This section follows a search among 12 crystals that contain arsenic for a minimum direct gap of 1.29 eV, within 0.04 eV, in which the candidates are calculated one at a time with PBEsol in VASP. Previous calculations have already established the mean nearest-neighbour distance of the candidates, and these values are listed here.

| candidate | structure | mean nearest-neighbour distance (Å) |
|---|---|---|
| Al3Ga2As3P2 | Imm2 | 2.41 |
| Al3Sb2As | I-4m2 | 2.58 |
| Al2InAsP2 | Cm | 2.41 |
| Al2Ga2AsP3 | R3m | 2.37 |
| Al2Ga2AsN3 | Fmm2 | 1.99 |
| PbAs2O6 | P-31m | 1.93 |
| Y2AlGaAs4 | Cm | 2.54 |
| Al3Ga2Sb2As3 | Cm | 2.49 |
| AlGa3AsP3 | Cm | 2.37 |
| Al2In6AsP7 | P3m1 | 2.48 |
| Na4Mn4As3P | P4mm | 2.63 |
| Li4AsF | R-3m | 2.16 |

Earlier results for crystals that contain arsenic show that those with a larger mean nearest-neighbour distance mostly have a smaller minimum direct gap. This guides the choice among the candidates.

Taking PbAs2O6 as the first candidate, we obtain a minimum direct gap of 2.59 eV. Being too high, this points towards a larger mean nearest-neighbour distance. The candidate Al3Ga2As3P2, with a mean nearest-neighbour distance of 2.41 Å, gives 1.28 eV. With this value inside the tolerance, the crystal in question has been found.